# Search over pressure for a chosen minimum optical phonon frequency of TiO2 (I4_1/amd)

This search sought the pressure giving TiO2 (I4_1/amd) a minimum optical phonon frequency of 143.90 cm⁻¹, within 1.00 cm⁻¹. All runs used PBEsol with Quantum ESPRESSO. Runs were possible only at 0, 2.5, 5 and 7.5 GPa.

A first calculation at 0 GPa returned 134.68 cm⁻¹.

Run 1, at the end of the range, fell short of the target. The search therefore continued on the one remaining side with 2.5 GPa, which gave 141.89 cm⁻¹.

The value approached the target without reaching it, so 5 GPa was tried next. It returned 147.10 cm⁻¹.

Between 2.5 GPa and 5 GPa, adjacent among the available settings, the result passed through 143.90 cm⁻¹. Neither run was within the tolerance, however. The best was 2.5 GPa (141.89 cm⁻¹). Linear interpolation placed the target at roughly 3.5 GPa.